To see at which biaxial strain in the (0001) plane GeSb4Te7 (P-3m1) attains a volume per atom of 32.880 Å³, within 0.040 Å³, we run a sequence of calculations with rVV10 in the unnamed plane-wave code. The calculations are limited to a fixed set of settings, namely -2.4, -1.6, -0.8 and 0 %, and no values in between are available.

A first run at -1.6 % yields 32.624 Å³. The value so far is too low. Since stretching a crystal usually gives it more volume, the next setting should lie on the side this indicates, and so we take 0 %, which gives 33.114 Å³. If we draw a straight line through the last two points, it meets the target near -0.76 %. We take -0.8 %, the closest setting we have, and obtain 32.872 Å³. That lies within the tolerance of the target, so the search ends here.